Runs with GLLB-SC in GPAW are used to find the pressure at which Si3Ge3N8 (P-6) reaches a band gap of 5.450 eV. A deviation of up to 0.050 eV is accepted. Structure relaxation was done separately, with PBE. Calculations can be done for 0, 5, 10, 15 and 20 GPa and for no other setting.

A run at 15 GPa comes first. It gives 5.694 eV.

The value is too high. With one point the direction is unclear. At 10 GPa, the second run gives 5.447 eV.

This is close enough to the target of 5.450 eV. The search is complete.